Which of 15 crystals that contain selenium has a band gap of 0.955 eV, within 0.100 eV? We calculate the band gap with HSE06@PBE in GPAW 26.7.0, one candidate at a time. Before these calculations, all structures were relaxed with PBEsol.

We already know the mean atomic mass of all candidates, as the following table shows.

\begin{tabular}{lrr}
\hline
candidate & structure & mean atomic mass (u) \\
\hline
La4Se3SO2 & Pmc2\_1 & 85.7 \\
CdSe2O5 & C2/c & 43.8 \\
Rb2PtSe2 & Immm & 104.8 \\
BaPb3Se4 & Pm-3m & 134.4 \\
LiSbSe2 & Cm & 71.7 \\
Cs3RbSe6 & Cm & 95.8 \\
Na2Ag2TeSe & P4mm & 78.0 \\
ZnCd3SeS3 & Ima2 & 72.2 \\
Cd6Te2Se3S & Cm & 99.9 \\
Zn3CdSe4 & Amm2 & 78.1 \\
Zn6Cd2SeS7 & P3m1 & 57.5 \\
SnSeO4 & Pnma & 43.6 \\
Zn3Se2S & P3m1 & 64.4 \\
Ga2CdSe4 & I-42m & 81.1 \\
SrHf2PbSe6 & Amm2 & 112.6 \\
\hline
\end{tabular}

Earlier results for crystals that contain selenium show that those with a higher mean atomic mass mostly have a smaller band gap. We use this to guide the choice among the candidates.

First up is Ga2CdSe4. Its band gap is 1.783 eV. The value lies above the target, so we turn to Cd6Te2Se3S, whose mean atomic mass of 99.9 u is higher. It comes out at 1.306 eV. A straight line through the last two results puts the target at a mean atomic mass of about 113.7 u. Of the candidates left, SrHf2PbSe6 comes nearest (112.6 u), and it gives 1.289 eV. We are too high, which points to a crystal with a higher mean atomic mass. With 134.4 u, BaPb3Se4 fits, and it gives 0.913 eV. This is the crystal we were looking for.